# Screening crystals of space group Cm that contain nitrogen for a target shear modulus

We look for a crystal with a shear modulus of 139 GPa, within 5 GPa, among 15 crystals of space group Cm that contain nitrogen. Each candidate is calculated separately with PBEsol, using VASP 6.6.1. Earlier calculations provide the volume per atom for every candidate. These values are collected in the following table.

| candidate | volume per atom (Å³) |
|---|---|
| GaAlN2 | 10.9 |
| In4N3Cl3 | 20.6 |
| CuAg2Se2C3SN3 | 21.5 |
| Ga3InN4 | 12.3 |
| Al4PN3 | 12.6 |
| GaIn3N4 | 14.4 |
| Sc3GaN4 | 12.7 |
| BaSrHN | 20.4 |
| AlGaB2N4 | 8.3 |
| Al2GaPN2 | 13.4 |
| Sc2AlInN4 | 10.9 |
| AlGaPN | 15.0 |
| YSc2InN4 | 12.3 |
| AlGaIn4N6 | 13.8 |
| Al2GaB3N6 | 8.2 |

Among crystals of space group Cm that contain nitrogen, a larger volume per atom has mostly gone together with a lower shear modulus in earlier results, and the search uses this as a guide.

We begin with GaIn3N4, for which the calculation gives 62 GPa. To raise the value toward the target, we move to a smaller volume per atom with Al2GaB3N6, whose volume per atom is 8.2 Å³. Its result is 141 GPa. Its result matches the target of 139 GPa within the tolerance, so the search stops after two runs with this crystal.